### Search among crystals of space group Imm2 that contain phosphorus for a target formation energy

The target was a formation energy of -0.21 eV/atom, within 0.02 eV/atom, among 10 crystals of space group Imm2 that contain phosphorus. Calculations used WC in SIESTA, one candidate at a time.

The table below records the mean nearest-neighbour distance of each candidate, taken from earlier calculations.

| candidate | mean nearest-neighbour distance (Å) |
|---|---|
| TaNbP2 | 2.5214 |
| In5As3P2 | 2.5920 |
| Al3As2P | 2.4142 |
| Al3Ga2As4P | 2.4468 |
| Al5As3P2 | 2.4107 |
| AlGaIn6Sb6P2 | 2.6214 |
| Ga5As3P2 | 2.4033 |
| Al5Sb4P | 2.5597 |
| GaSb2AsP2 | 2.5538 |
| Al3Sb2As4P | 2.5185 |

Earlier results for crystals of space group Imm2 that contain phosphorus showed that those with a larger mean nearest-neighbour distance mostly had a higher formation energy. This trend guided the choice of candidates.

For TaNbP2, the first candidate, the result was -1.06 eV/atom. The result lay below the target. The next candidate, In5As3P2, had a larger mean nearest-neighbour distance (2.5920 Å) and gave -0.21 eV/atom. This was the crystal sought, and the search for -0.21 eV/atom ended after two runs.